To identify which of 12 crystals of space group Cmcm has a band gap of 4.8 eV, within 0.2 eV, candidates are calculated singly with HSE06@PBE in GPAW. The calculations used structures previously relaxed with PBE.

The table below gives the known mean atomic mass of each candidate.

| candidate | mean atomic mass (u) |
|---|---|
| Cs2PdAs2 | 104 |
| NaH2ClO | 15 |
| TaNbO5 | 51 |
| K2PdAs2 | 67 |
| CsAgCl2 | 78 |
| Li4GeS4 | 25 |
| K2AuBi | 121 |
| Ag2S | 83 |
| La3NbO7 | 57 |
| AlF3 | 21 |
| NaNbO3 | 33 |
| SrLi2Nb2O7 | 33 |

Earlier results for crystals of space group Cmcm show that a higher mean atomic mass mostly comes with a smaller band gap. This trend guides the choice of candidates.

The calculation for AlF3, chosen first, gives a band gap of 9.8 eV. Since the value exceeds the target, a crystal with a higher mean atomic mass is chosen next. This is Ag2S, at 83 u, which gives 1.5 eV. From a straight line through the last two results, the target corresponds to a mean atomic mass of about 58 u. The nearest candidate left is La3NbO7, with 57 u. It gives 4.8 eV. This matches the target within the tolerance, so this crystal is the one sought.